Selecting a crystal by volume per atom from crystals that contain tantalum

This search looks for a crystal with a volume per atom of 16.1 Å³, within 0.3 Å³, among 14 crystals that contain tantalum. Each candidate in turn gets a PET-OMAD-S calculation in UPET.

For all candidates, the mean atomic mass is available beforehand, as listed below.

```
candidate  structure  mean atomic mass (u)
ScTaB4          Pmmm                    45
TaMo2B6         R-3m                    49
Ba2TaBiO6       C2/m                    76
TaNb5N6        P-62m                    61
TaAl6W        P4/mmm                    66
TiTaV2C4        P2/c                    47
TiTaMo2         Imm2                   105
Ta2WSi3C6       P3m1                    59
Ta3Si5C8         P-4                    49
YTaO4           C2/m                    56
TiTa           P-3m1                   114
TaRuWMo        F-43m                   140
TaAl2Ru       I4/mmm                    84
Ta2Al5Ag      P4/mmm                    76
```

The choice follows a trend in earlier results for crystals that contain tantalum: where the mean atomic mass is higher, the volume per atom is mostly larger as well.

For the first candidate, Ta2WSi3C6, the calculation yields a volume per atom of 12.0 Å³. Too low, so we turn to TiTaMo2, whose mean atomic mass of 105 u is higher. It gives 15.9 Å³. This crystal is the one the search looks for, so the search ends here.